Here we search for the biaxial strain in the (001) plane at which the density of Pt2NCl (P-4m2) equals 12.284 g/cm³ to within 0.020 g/cm³, using PBEsol in SIESTA. The settings we can compute are limited to -1.6, -0.8, 0, +0.8 and +1.6 %.

At 0 %, the first run gives 12.093 g/cm³.
The value so far is too low. Since stretching a crystal usually lowers its density, the next setting to try is -0.8 %, which gave 12.192 g/cm³.
A straight line through the last two runs reaches the target at about -1.54 %. The nearest available setting is -1.6 %, which gives 12.296 g/cm³.
That is within the tolerance, so the search stops here.